Which of 11 crystals that contain tellurium has a band gap of 3.237 eV, within 0.100 eV? To find out, I calculated the band gap with HSE06 in VASP for one candidate after another. Before these calculations, the crystal structures were relaxed with PBEsol. The mean atomic mass of each candidate was already known. I list it below.

| candidate | structure | mean atomic mass (u) |
|---|---|---|
| MgBe3Te4 | P-43m | 70.22 |
| Li2Te | antifluorite | 47.16 |
| BiSbTe3 | C2/m | 142.71 |
| SrTeO3 | P2_1/m | 52.64 |
| Hg4Te3Se | R3m | 158.02 |
| Sc2GeTe2Se2 | Imm2 | 82.24 |
| Cu3BiTe4 | Fmm2 | 113.75 |
| Pb3TeSe2 | P2_1/m | 151.19 |
| Cd5HgTe5Se | Cm | 123.30 |
| RuSbTe | P2_1/c | 116.81 |
| AlTe | rock salt | 77.29 |

I chose candidates using a trend from earlier results for crystals that contain tellurium. Within this group, a higher mean atomic mass is mostly accompanied by a smaller band gap.

1. First I calculated SrTeO3 and got 2.415 eV.
2. The value lies below the target, so I went on to Li2Te, whose mean atomic mass is lower (47.16 u). It gave 3.172 eV.

The value is close enough to 3.237 eV, so this crystal is the one I wanted, found after two runs.